# Matching a desired formation energy within a set of crystals of space group P-6m2 that contain iridium

We wish to identify which of 9 crystals of space group P-6m2 that contain iridium comes within 0.0200 eV/atom of a formation energy of −0.1092 eV/atom. Each candidate is calculated separately in MACE 0.3.16 with MACE-MPA-0. The table below lists the mean nearest-neighbour distance of each candidate, as known from earlier calculations.

| candidate | mean nearest-neighbour distance (Å) |
|---|---|
| Al3Ir | 2.613 |
| Mn6AuIr | 2.567 |
| NiAgIr6 | 2.690 |
| Al3Cu3Ir2 | 2.486 |
| NiPtIr6 | 2.694 |
| Au2PtIr | 2.798 |
| PtIr9 | 2.726 |
| Ir4SiGe | 2.522 |
| Cu6PtIr | 2.603 |

Within crystals of space group P-6m2 that contain iridium, earlier results show that the formation energy is mostly higher when the mean nearest-neighbour distance is larger. This observation guides the choice that follows.

To begin with, we calculate NiAgIr6 and find a formation energy of 0.2806 eV/atom. Because this is too high, the next run is for Al3Cu3Ir2, a crystal with a smaller mean nearest-neighbour distance (2.486 Å). It yields −0.3487 eV/atom. A straight line through the last two results places the target at a mean nearest-neighbour distance of about 2.564 Å. Of the remaining candidates, Mn6AuIr comes nearest, with 2.567 Å, and it gives −0.0005 eV/atom. The last two results define a straight line, which reaches the target at a mean nearest-neighbour distance of approximately 2.542 Å. The remaining candidate nearest to this is Ir4SiGe, with 2.522 Å, and it gives −0.1392 eV/atom. In summary, the search closes without a result. The results so far and the guiding rule point to a mean nearest-neighbour distance between 2.522 Å and 2.567 Å, but no untried candidate lies in that range. Across four runs, the closest value was −0.1392 eV/atom, obtained for Ir4SiGe.